### K2NaAlF6 (Fm-3m): tuning the mean nearest-neighbour distance through the biaxial strain in the (111) plane

The task is to find the biaxial strain in the (111) plane that brings the mean nearest-neighbour distance of K2NaAlF6 (Fm-3m) to 2.0458 Å, within 0.0010 Å. Each run is a calculation with r2SCAN in the unnamed plane-wave code. The choice of setting is limited. A run can be made at -2, -1, 0, +1 and +2 % only.

A first calculation at 0 % yields 2.0647 Å.

So far the result is too high. It is known that stretching a crystal usually moves its atoms apart. The search therefore moves to -2 %. The value there is 2.0464 Å. This lies within the tolerance of the target, so the search ends.